To find the biaxial strain in the (0001) plane that gives Ti2Ga (P6_3/mmc) a phonon-limited resistivity at 300 K of 52.44 μΩ cm (within 0.70 μΩ cm), I ran the unnamed code with PBEsol at several settings. We can only run it at -4.5, -3, -1.5 and 0 %.

First I tried 0 %. The result was 60.62 μΩ cm. The first run used a setting at one end of the range, and its value was too high. So only settings on one side are left. Next I tried -1.5 %. It gives 52.62 μΩ cm. This lies within the tolerance of the target. The search took two runs.